# Pressure required for a target density in Si7Ge8C (Cm)

Target: a density of 4.387 g/cm³ for Si7Ge8C (Cm), within 0.010 g/cm³. Parameter: pressure. Method: LDA in VASP 6.6.1. Calculations are available only at the following settings: 0, 2, 4 and 6 GPa.

A first calculation at 0 GPa yields 4.217 g/cm³. The last value is too low. Because pressure raises the density, the search moves to 2 GPa. The result there is 4.307 g/cm³. A straight line through the last two runs reaches the target at about 3.8 GPa. The nearest available setting is 4 GPa, which gives 4.392 g/cm³. The result is within the tolerance, so no further runs are needed. Total: three runs.